Among 12 crystals of space group I4/mmm that contain copper, the aim was to find one whose longitudinal speed of sound is 5.2 km/s, give or take 0.1 km/s. Each candidate was calculated in turn with EAM, using LAMMPS 22 Jul 2025. For each candidate, the mean nearest-neighbour distance is known from earlier work, and I've listed it below.

| candidate | mean nearest-neighbour distance (Å) |
|---|---|
| Cu8Pt | 2.5226 |
| CoCu3 | 2.5440 |
| Fe5Cu3 | 2.5549 |
| Cu2AgPt | 2.6365 |
| Al2Cu | 2.5701 |
| CuPd3 | 2.7107 |
| CoCu2 | 2.5307 |
| NiCu2Pt | 2.5337 |
| Co2Cu | 2.4988 |
| Cu4Ag5 | 2.6704 |
| Cu2AgAu | 2.7027 |
| Co2NiCu | 2.5131 |

For crystals of space group I4/mmm that contain copper, previous results suggest that where the mean nearest-neighbour distance is larger, the longitudinal speed of sound is mostly lower. I let that guide the search.

The search began with Cu2AgPt, giving 3.9 km/s.

With the result too low, I turned to NiCu2Pt, which has a smaller mean nearest-neighbour distance (2.5337 Å), and obtained 4.4 km/s.

Since the result is below the target, I picked Co2Cu, whose mean nearest-neighbour distance is smaller, at 2.4988 Å. It came out at 5.2 km/s.

This crystal fits the target, so no further candidates needed checking.